The task is to find the pressure at which ZnAl2O4 (spinel) has a volume per atom of 9.48 Å³, to within 0.02 Å³. The calculations use PBEsol in Quantum ESPRESSO. Only the following settings are available for runs: 0, 3, 6 and 12 GPa.

At 12 GPa, the starting point, the result is 9.00 Å³. At this stage the value is too low. Physics helps with the next step: pressure lowers the volume per atom. We therefore choose 6 GPa, which gives 9.22 Å³. A straight line through the last two runs reaches the target at about -1.1 GPa. The nearest available setting is 0 GPa, which gives 9.48 Å³. The value falls within the tolerance, so no further runs are needed. In all, the search took three runs.